The target is an ionisation energy of 5.1 eV, with a tolerance of 0.1 eV. The candidates are 13 films that contain indium. The ionisation energy comes from HSE03 calculations in VASP 6.6.1, one crystal at a time. The crystal structures had been relaxed with PBE before these calculations.

Below is the band gap for every candidate. These values were calculated earlier.

```
candidate          crystal structure                     film  band gap (eV)
GaIn2SbAs2(010)                 Imm2                    6.5 Å            0.7
Al2In2SbP3(11-20)                  –   8 Å, Sb at the surface            1.8
InP(10-10)                  wurtzite                    7.3 Å            1.7
Al2In2P3N(11-20)                   –    8 Å, N at the surface            1.4
In2AsP(11-20)                   P3m1                    4.3 Å            2.4
In3AsP2(100)                   I-4m2                    8.5 Å            1.5
ScInN2(110)                   P4/mmm                    9.2 Å            0.6
GaInSb2(11-20)                  P3m1                    6.8 Å            0.9
InSb(110)                zinc blende                   18.8 Å            0.6
Li4In2Te3(111)                     –  11 Å, In at the surface            2.0
In2PN(11-20)                    P3m1                    3.9 Å            2.2
In3Sb2As(100)                  I-4m2                    4.6 Å            1.3
AlInP2(11-20)                      –    8 Å, P at the surface            2.0
```

Among films that contain indium, those with a larger band gap mostly have a higher ionisation energy. The search uses this as a guide.

Starting with ScInN2(110) gives 4.2 eV.

Too low. InP(10-10) is chosen next for its larger band gap of 1.7 eV. The result is 5.5 eV.

A linear estimate from the last two results gives a band gap of about 1.4 eV. The closest remaining candidate is Al2In2P3N(11-20), at 1.4 eV. The result is 5.5 eV.

Too high. GaInSb2(11-20) is chosen next for its smaller band gap of 0.9 eV. The result is 5.2 eV.

The search ends with this crystal, after four runs. Its result is within the tolerance.